# Searching crystals that contain carbon for a target shear modulus

This section searches 9 crystals that contain carbon for one whose shear modulus is 63.3 GPa, within 5.0 GPa. Each candidate is calculated in turn with PET-OMat-S in UPET 0.3.1.

For each candidate, the formation energy is already known from earlier calculations and is given below.

```
candidate  structure  formation energy (eV/atom)
Ta4NbC5         R-3m                      -0.618
NbMoCN          P3m1                      -0.398
TaSi2Ge2C       P3m1                       0.303
Zr2Nb2WC5       R-3m                      -0.539
CrFeC2         P-6m2                       0.257
TaNb4C5        P-6m2                      -0.156
Ti3NbC4        P-43m                      -0.169
TaNbC         P2_1/m                      -0.571
TaNb3C4        Pm-3m                      -0.552
```

Since earlier results for crystals that contain carbon show that those with a higher formation energy mostly have a lower shear modulus, the formation energy of each candidate offered a guide to where its shear modulus would lie.

1. For the first candidate, TaNb3C4, the calculated shear modulus is 159.0 GPa.
2. The result lies above the target. The next candidate therefore has a higher formation energy: CrFeC2, at 0.257 eV/atom, which gives 88.5 GPa.
3. This is too high, so a crystal with a higher formation energy is next: TaSi2Ge2C, whose formation energy is 0.303 eV/atom. It gives 23.8 GPa.

Taken together, the results so far and the rule that guided the search place the formation energy of the wanted crystal between 0.257 eV/atom and 0.303 eV/atom. None of the candidates still untried falls within that interval, so the search ends here after three runs. The closest result was that of CrFeC2, at 88.5 GPa.